A screen of crystals that contain barium by bulk modulus

Among 12 crystals that contain barium, one was sought with a bulk modulus of 132.34 GPa, within 5.00 GPa. The r2SCAN calculations, run in the unnamed plane-wave code, took one candidate at a time. The formation energy of the candidates had been calculated before, and the values appear in the table below.

| candidate | structure | formation energy (eV/atom) |
|---|---|---|
| Ba2AlOsSe6 | Fm-3m | -0.94 |
| Ba3ZrPb2O9 | P-3m1 | -2.48 |
| Ba3ZrHf2O9 | P-3m1 | -3.64 |
| Ba2ZrNbO6 | P4/mmm | -3.34 |
| BaZrAg2Te4 | Cmm2 | -0.88 |
| BaZr2SnO6 | Pmm2 | -3.10 |
| Ba2NbAlO6 | P4/mmm | -3.17 |
| BaAl2 | cubic Laves | -0.24 |
| BaZrSe3 | Pnma | -1.95 |
| BaHgO2 | R-3m | -1.78 |
| Ba2SnPbO6 | Fm-3m | -2.18 |
| Ba2AlRuO6 | Fm-3m | -2.53 |

This rule held for crystals that contain barium in earlier results: those with a higher formation energy mostly had a lower bulk modulus. It shaped the order of the search.

The first candidate was BaZrSe3, with a bulk modulus of 46.26 GPa.

Too low, and the search moved to a lower formation energy, choosing Ba2ZrNbO6 (-3.34 eV/atom), which gave 172.61 GPa.

A linear estimate from the last two results pointed to a formation energy of roughly -2.90 eV/atom. The closest candidate left was BaZr2SnO6 (-3.10 eV/atom), which gave 132.49 GPa.

This crystal met the target, and the search ended there.